The target is a net spin moment per atom of 1.41 μB, within 0.06 μB, and the candidates are 8 films that contain iron. Calculations with PBEsol in SIESTA are run for one of them at a time.

For each candidate the density of states near the Fermi level is known from earlier calculations, and the values are as follows.

```
candidate,crystal structure,film,DOS within 0.2 eV of the Fermi level (states/eV per atom)
SrFePdGe2(100),I-4m2,8.5 Å,0.6
FeB4(010),Pnnm,7.9 Å,0.3
AlFeCoNi(110),P4mm,4.1 Å,0.7
FeNi2Pt(110),Pmmm,6.3 Å,1.0
Fe3NiSi2(010),Amm2,5.8 Å,0.7
Fe2B(101),I4/mcm,4.8 Å,0.8
Fe2Co(100),Fmmm,7.0 Å,1.0
Fe2Ni(110),I4/mmm,8.6 Å,1.0
```

Earlier results for films that contain iron show that those with a higher density of states near the Fermi level mostly have a larger net spin moment per atom, and this guides the choice.

1. The search begins with Fe2Co(100), whose net spin moment per atom turns out to be 2.39 μB.
2. Since the value is too high, we pick a candidate with a lower density of states near the Fermi level. That is AlFeCoNi(110), at 0.7 states/eV per atom, which yields 1.06 μB.
3. From a linear estimate based on the last two results, the target lies at a density of states near the Fermi level of about 0.8 states/eV per atom. The nearest remaining candidate, Fe2B(101) with 0.8 states/eV per atom, gives 1.41 μB.

That matches the target of 1.41 μB, so this crystal is the one sought.